Searching over thickness of a film with (11-20) faces for a target ionisation energy in Al3Sb2As (P3m1)

Our question: at what thickness of a film with (11-20) faces does the ionisation energy of Al3Sb2As (P3m1) reach 5.43 eV, within 0.01 eV? We answer it with HSE06 calculations in VASP. All structures had already been relaxed with PBEsol. The calculations here used those structures. Runs are possible at 4.2, 6.4, 8.5 and 10.6 Å, and at no other setting.

We begin with a run at 4.2 Å. It returns 5.74 eV. We started at the extreme setting. The value was too high. So we can only move in one direction, and 6.4 Å comes next. It gives 5.47 eV.

That step helped, but not enough. We take the next one in the same direction, to 10.6 Å. It returns 5.40 eV. Now the target is bracketed. It falls between the values at 6.4 Å and 10.6 Å. We run at 8.5 Å, in between. The result is 5.43 eV. This is within the tolerance, and the search ends. In total we made four runs.